**Finding the strain along [111] under uniaxial stress that gives WMo (CsCl type) a chosen density**

I want to find the strain along [111] under uniaxial stress at which WMo (CsCl type) has a density of 14.89 g/cm³, within 0.01 g/cm³. For this I use EAM in LAMMPS 22 Jul 2025. I can only run the calculation at -4.5, -3, -1.5 and 0 %, so I will restrict the search to these settings.

The first run, at 0 %, gives 14.61 g/cm³. So far the result is too low, and I know that stretching a crystal usually lowers its density. That points me to -3 %. It gives 14.79 g/cm³. A linear estimate based on the last two runs points to about -4.7 %. At -4.5 %, the nearest available setting, the result is 14.89 g/cm³. So the target is met at -4.5 %, with 14.89 g/cm³, after three runs.

Here I summarise all of the runs above, keeping the order in which I made them.

| strain (%) | density (g/cm³) |
|---|---|
| 0 | 14.61 |
| -3 | 14.79 |
| -4.5 | 14.89 |